From 9 films with (11-20) faces, a crystal is to be identified whose ionisation energy is 6.0 eV, within 0.1 eV. The ionisation energy is obtained one candidate at a time from r2SCAN calculations in VASP.

For each candidate, the band gap has already been calculated. The values are as follows.

\begin{tabular}{lrrr}
\hline
candidate & crystal structure & film & band gap (eV) \\
\hline
Cd2PCl(11-20) & P3m1 & 6.4 Å & 1.440 \\
ZnCdTeSe(11-20) & R3m & 6.5 Å & 1.953 \\
MgZn2Te3(11-20) & P3m1 & 6.5 Å & 2.174 \\
Al2O3(11-20) & R3m & 10.6 Å & 4.133 \\
GeC5(11-20) & P3m1 & 8.3 Å & 0.625 \\
CsGeCl3(11-20) & R3m & 3.9 Å & 3.932 \\
MgZnSe2(11-20) & P3m1 & 6.2 Å & 3.049 \\
Zn2TeSe(11-20) & R3m & 6.2 Å & 2.116 \\
In5As4P(11-20) & R3m & 4.3 Å & 1.902 \\
\hline
\end{tabular}

The choice is guided by earlier results for films with (11-20) faces: where the band gap is larger, the ionisation energy is mostly higher as well. For In5As4P(11-20), the first candidate, the calculation gives 5.4 eV. The result lies below the target. The next choice is therefore CsGeCl3(11-20), whose band gap of 3.932 eV is larger. Its result is 5.9 eV. As this agrees with the target value of 6.0 eV within the tolerance, this crystal is the one sought.